The aim is to find the biaxial strain in the (100) plane at which the minimum direct gap of AlGa7As8 (Cm) reaches 0.988 eV, within 0.020 eV. This is determined with HSE06@PBE calculations in GPAW. The crystal structures had been relaxed with PBE before these calculations. Runs are available at -2, -1, 0 and +1 % and at no intermediate or further settings.

The first run, at -1 %, gives 1.053 eV. Too high a value was obtained. With only one run the direction is unknown, so a second one is done at -2 %. It gives 1.113 eV. The straight line through the two most recent results crosses the target at about +0.1 %. At 0 %, the nearest setting available, the result is 0.975 eV. The result is within the tolerance, which ends the search. In total, three runs were needed.